Searching crystals that contain zinc for a set band gap

The task was to find, among 11 crystals that contain zinc, one whose band gap was 1.90 eV within 0.07 eV. Candidates were calculated one at a time with r2SCANh in VASP. Structural relaxation had been done separately, with PBEsol.

The known mean atomic mass of all candidates is given below.

```
candidate            mean atomic mass (u)
Mg5ZnO6 (Cmmm)                         24
CaZn2As2 (P-3m1)                       64
Mg2ZnHgSe2S2 (Amm2)                    67
CaZn2P2 (P-3m1)                        47
ZnO (wurtzite)                         41
ZnHgSe2 (R3m)                         106
Zn2Cd2TeSe2S (P3m1)                    84
InGaZnO4 (R3m)                         45
CaZn2N2 (P-3m1)                        40
MgZnPI (P3m1)                          62
ZnO (zinc blende)                      41
```

Earlier results for crystals that contain zinc showed that those with a higher mean atomic mass mostly had a smaller band gap, and this guided the choice.

The band gap of ZnHgSe2, the first candidate, was 0.79 eV. This was too low, so the next candidate had a lower mean atomic mass: Zn2Cd2TeSe2S, at 84 u. It gave 0.85 eV. The result was below the target, so MgZnPI came next, at a lower mean atomic mass of 62 u. It gave 1.87 eV. That matched the target of 1.90 eV, so the search stopped after three runs.